The lattice parameter a of Ge (P6_3/mmc) is to be brought to 3.954 Å, within 0.006 Å, by adjusting the pressure. Each setting is calculated with PBE using GPAW 26.7.0. Calculations are available only at the following settings: 0, 1.5, 3 and 6 GPa.

The search begins at 0 GPa, which gives 4.064 Å.
The next run uses 1.5 GPa and gives 4.032 Å. This choice follows from the value so far being too high, since pressure usually shortens the lattice parameters.
Drawing a straight line through the last two results gives about 5.2 GPa for the target. The run is made at 6 GPa, the nearest available setting, and yields 3.953 Å.
This value is acceptable, being within the tolerance, and the search concludes with three runs in all.